Using MACE-MPA-0 in MACE 0.3.16, the density of Si7Ge9 (P3m1) is calculated at several values of the biaxial strain in the (10-10) plane until it comes to 3.92 g/cm³, within 0.01 g/cm³. The available settings are 0, +0.5, +1 and +1.5 %. Runs at other values are not possible.

A first calculation at 0 % gives 4.00 g/cm³. The value so far is too high. Since stretching a crystal usually lowers its density, the next setting should lie on the side that corrects this, so the next run uses +1 %. It gives 3.95 g/cm³.

A linear estimate through the two latest runs points to about +1.60 %. Taking the nearest setting, +1.5 %, we obtain 3.92 g/cm³. With this, the target 3.92 g/cm³ is met within the tolerance. The search is complete.

The table below lists all runs described above, in the order in which they were made.

```
strain (%)  density (g/cm³)
0                      4.00
1                      3.95
1.5                    3.92
```